# Strain along [001] under uniaxial stress required for a target volume per atom of LiLu2Pt (Heusler)

Calculations with PBEsol in VASP 6.6.1 determine the strain along [001] under uniaxial stress at which the volume per atom of LiLu2Pt (Heusler) comes to 19.653 Å³, within 0.009 Å³. Runs can be performed at -0.8, 0, +0.8 and +1.6 % and at no other setting.

First run: 0 %, with 19.600 Å³. Because stretching a crystal usually gives it more volume, a value that is too low calls for a move to +1.6 %. That setting gives 19.719 Å³.

By a straight line through the last two results, the target lies at about +0.71 %. Run at the nearest setting, +0.8 %: 19.658 Å³. The target 19.653 Å³ is met within the tolerance, which ends the search after three runs.